I looked for a crystal among 13 crystals of space group P6_3mc with a band gap of 4.03 eV, within 0.20 eV, calculating the band gap for one candidate at a time with PBE0@PBE in GPAW. All calculations used structures that had previously been relaxed with PBE. The following table lists the mean atomic mass of each candidate, which was known before the search.

\begin{tabular}{lr}
\hline
candidate & mean atomic mass (u) \\
\hline
Sr3GaPO7 & 39.63 \\
Mg2HgS3 & 57.56 \\
MgSe & 51.64 \\
Ba3GaPO7 & 52.06 \\
SiSnC2 & 42.70 \\
SrIn2SbP & 94.00 \\
ZnS & 48.72 \\
MgS & 28.18 \\
GaPb3PO7 & 69.52 \\
Cd3Te2Se & 111.90 \\
CdHClO & 41.22 \\
Cd2HgS3 & 86.93 \\
MgTe & 75.95 \\
\hline
\end{tabular}

Among crystals of space group P6_3mc, a higher mean atomic mass has mostly gone with a smaller band gap in earlier results, and I chose candidates accordingly.

For the first candidate, CdHClO, the calculation gives 4.61 eV.

To bring the result down, I turned to MgSe, which has a higher mean atomic mass of 51.64 u. Its result is 4.13 eV.

That is within the tolerance of the target, and I stopped the search at this crystal.